Which of 11 crystals of four elements has a maximum zone-centre phonon frequency without LO shift of 410 cm⁻¹, within 20 cm⁻¹? To answer this, PBEsol calculations are run in the unnamed plane-wave code on one candidate after another. Earlier calculations provide the mean nearest-neighbour distance of each candidate, and the table below summarises them.

```
candidate          mean nearest-neighbour distance (Å)
MgCdPb2As4 (I-4)                                2.6422
Zn3TeSeS (P3m1)                                 2.4265
La2MgTiO6 (R-3)                                 2.0443
GaIn3SbAs3 (Amm2)                               2.6031
Ba2TaAsO6 (Fm-3m)                               2.1880
YAl2InO6 (Cm)                                   1.9430
Cd2SnPbS4 (Cmmm)                                2.7828
ZrTaNbSi6 (P2)                                  2.5909
ScAlBN3 (P3m1)                                  1.7622
MgZn4Se4S (R3m)                                 2.4157
LiCdAuSn (F-43m)                                2.8990
```

Among crystals of four elements, earlier results show that those with a larger mean nearest-neighbour distance mostly have a lower maximum zone-centre phonon frequency without LO shift. This trend guided the choice of candidates.

The search begins with Cd2SnPbS4, for which the calculation gives 257 cm⁻¹.

With the result too low, ZrTaNbSi6 is chosen next for its smaller mean nearest-neighbour distance of 2.5909 Å. It gives 398 cm⁻¹.

This crystal therefore meets the target of 410 cm⁻¹, and no further candidates need to be examined.